Which of 8 crystals that contain titanium had a minimum direct gap of 0.975 eV, within 0.080 eV? To find out, we calculated the minimum direct gap of one candidate at a time, using r2SCAN+SOC in VASP. Before these calculations, the crystal structures had been relaxed with r2SCAN. We already had the mean atomic mass of all candidates, as shown in the table below.

```
candidate	structure	mean atomic mass (u)
TiO2	Pbcn	27
TiMnAlPt	F-43m	81
TiFe2Si	Heusler	47
TiO2	fluorite	27
MgTiN2	P3m1	25
TiSnF6	Fm-3m	35
BaTiO3	cubic perovskite	47
TiPt2SnS8	C2/m	68
```

Our choice was guided by earlier results for crystals that contain titanium. In those, a higher mean atomic mass had mostly come with a smaller minimum direct gap.

We started with TiO2 (Pbcn). Its minimum direct gap was 3.045 eV.

We were above the target. Following the rule of thumb, we tried TiPt2SnS8, whose mean atomic mass of 68 u is higher. The result was 0.952 eV.

Since this matched the target of 0.975 eV closely enough, we had found the crystal we wanted.